We want the shear strain between [110] and [001] at which ScNi2 (cubic Laves) has a mean nearest-neighbour distance of 2.567 Å, within 0.003 Å. The calculations for this are done with PET-OMat-S in UPET 0.3.1. For this question, the runs are limited to 0, +1.8, +3.6 and +5.4 %. Other settings cannot be computed here.

At 0 %, the first calculation gives 2.577 Å. Here is what we know so far: the first run used the end of the range, and its value is too high. The remaining settings all lie on one side of it. Trying +3.6 % next, we get 2.547 Å.

A linear estimate based on the last two runs points to about +1.2 %. At +1.8 %, the nearest available setting, the result is 2.562 Å. Between 0 % and +1.8 % there are no other settings to try, and the target of 2.567 Å falls between their results. Neither result is within the tolerance, though. The best we have is +1.8 %, at 2.562 Å. A straight-line estimate puts the target at about +1.2 %.